# Al2Au2C3 (R3m): lattice parameter a controlled by pressure

The aim was to find the pressure for which the lattice parameter a of Al2Au2C3 (R3m) equals 3.401 Å within 0.002 Å. All runs used PET-OMat-S in UPET 0.3.1. Calculations are available only at the following settings: 0, 1.5, 3 and 4.5 GPa.

The search started at 0 GPa with a result of 3.426 Å. Because pressure usually shortens the lattice parameters, a value that is too high indicates on which side the target lies. The next run was therefore made at 3 GPa and yielded 3.401 Å. This agrees with the target of 3.401 Å within the tolerance, and the search ends after two runs.